Search for a target effective electron mass among crystals with the rock-salt structure

Calculations with r2SCAN in GPAW were used to find which of 11 crystals with the rock-salt structure has an effective electron mass of 0.231 mₑ, within 0.010 mₑ. We calculated one candidate at a time. Previous calculations give the minimum direct gap of all candidates. They are summarised in the table that follows.

```json
[
  {"candidate": "LiCl", "minimum direct gap (eV)": 7.275},
  {"candidate": "RbBr", "minimum direct gap (eV)": 4.891},
  {"candidate": "MgS", "minimum direct gap (eV)": 4.639},
  {"candidate": "SrS", "minimum direct gap (eV)": 3.423},
  {"candidate": "SrSe", "minimum direct gap (eV)": 3.269},
  {"candidate": "SrO", "minimum direct gap (eV)": 3.927},
  {"candidate": "NaI", "minimum direct gap (eV)": 4.449},
  {"candidate": "KF", "minimum direct gap (eV)": 6.935},
  {"candidate": "SrTe", "minimum direct gap (eV)": 2.919},
  {"candidate": "LiI", "minimum direct gap (eV)": 5.114},
  {"candidate": "CdS", "minimum direct gap (eV)": 2.388}
]
```

Among crystals with the rock-salt structure, a larger minimum direct gap mostly goes with a larger effective electron mass, according to earlier results. We use this to guide the search.

1. For the first candidate, SrSe, the effective electron mass came out as 0.395 mₑ.
2. The last result exceeded the target. We therefore moved to a smaller minimum direct gap and calculated CdS (2.388 eV), obtaining 0.230 mₑ.

It is therefore the crystal that was looked for. The search required two runs.